Take CdS (zinc blende). We change its strain along [001] under uniaxial stress until the transverse strain is 0.5 %, within 0.1 %. The calculations are PET-OMat-S, done in UPET. The catch is that runs exist for -2, -1, +1 and +2 % and for nothing in between.

The search begins at +2 %, which gives -0.8 %. Right now we are too low. From physics, a crystal that is stretched in one direction usually shrinks across it. So the next run should use +1 %. That run gives -0.4 %.

Draw a straight line through the last two runs. It hits the target at about -1.2 %. The nearest setting we can use is -1 %, and it gives 0.4 %. This meets the target 0.5 % within the tolerance. No more runs are needed.